Finding the biaxial strain in the (001) plane that gives Zn2BeHgTe4 (C2) a chosen mean nearest-neighbour distance

At which biaxial strain in the (001) plane does the mean nearest-neighbour distance of Zn2BeHgTe4 (C2) reach 2.6066 Å, within 0.0010 Å? Calculations with PBEsol in VASP 6.6.1 answer this. The choice is limited to 0, +0.8, +1.6 and +2.4 %, since these are the only settings at which runs can be made.

The result of the first run, at 0 %, is 2.5906 Å. Here the value is too low, and stretching a crystal usually moves its atoms apart. This points to +0.8 % as the next setting, which yields 2.5990 Å. Drawing a straight line through the two latest points puts the target at roughly +1.52 %. At +1.6 %, the nearest available setting, the result is 2.6064 Å. This is within the tolerance of the target, so the search ends after three runs.